Target: a lattice parameter a of 2.90 Å for CuAg2Sn (P3m1), tolerance 0.01 Å. Variable: pressure. Calculations: PET-MAD-S 1.6 in UPET 0.3.1. The accessible settings are limited to 0, 5, 10 and 20 GPa.

The search starts at 0 GPa, which gives 3.07 Å. The current value is too high. Since pressure usually shortens the lattice parameters, the next run uses 5 GPa. It gives 3.01 Å. A straight line through the last two runs reaches the target at about 14.2 GPa. The nearest available setting is 10 GPa, which gives 2.97 Å. The last two runs, joined by a straight line, give an estimate of about 18.8 GPa. The next run is at 20 GPa, the nearest setting available, and gives 2.90 Å. This is within tolerance of the target, and the search ends.